Screening crystals that contain phosphorus for a chosen mean nearest-neighbour distance

Aim: find which of 15 crystals that contain phosphorus reaches a mean nearest-neighbour distance of 2.555 Å, give or take 0.010 Å. Method PET-MAD-S 1.6, program UPET, one crystal at a time.

The candidates with their known mean atomic mass:

| candidate | structure | mean atomic mass (u) |
|---|---|---|
| GaIn2P3 | Imm2 | 65.4 |
| Ga5AsP4 | R3m | 54.7 |
| Au4SiPbP4 | Amm2 | 114.7 |
| AlGa2InP4 | R3m | 50.6 |
| Y4P2SeS2 | P-42m | 62.3 |
| Ge2SnPbAs2P2 | Cm | 85.4 |
| Ga2InAsP2 | P3m1 | 65.2 |
| AlIn3SbP3 | Amm2 | 73.3 |
| GaInP2 | P-4m2 | 61.6 |
| Cs4SnPI3 | P-6m2 | 118.0 |
| AlTlAsP | P3m1 | 84.3 |
| Zn2Sn2SbAsP2 | P1 | 78.4 |
| GaInB2Sb2P2 | P3m1 | 64.0 |
| TaNbAsP | Cm | 94.9 |
| Al2In3As2P3 | Cm | 64.1 |

Among crystals that contain phosphorus, a higher mean atomic mass has mostly gone with a larger mean nearest-neighbour distance in earlier results, so I let the mean atomic mass guide my choice.

The first crystal I calculate is Ga5AsP4, with a mean nearest-neighbour distance of 2.366 Å. Too low. I switch to a higher mean atomic mass, choosing Ga2InAsP2 at 65.2 u: 2.427 Å. Taking the last two results as a straight line, the target lies at a mean atomic mass near 87.2 u, so I calculate Ge2SnPbAs2P2 (85.4 u) next: 2.558 Å. That is the one. I stop here.